## Target effective hole mass for Mo4Te2Se5S (Pm): search over the strain along [010] under uniaxial stress

The aim is to find the strain along [010] under uniaxial stress at which Mo4Te2Se5S (Pm) has an effective hole mass of 1.193 mₑ, to within 0.010 mₑ. Calculations use PBE+D3(BJ) in VASP. Only the settings -2.25, -1.5, -0.75 and 0 % can be used.

At -1.5 %, the first run gives 1.258 mₑ.

The value is above the target. To find the direction, we run at -0.75 % and get 1.196 mₑ.

This value is within the tolerance of the target. The search took two runs in total.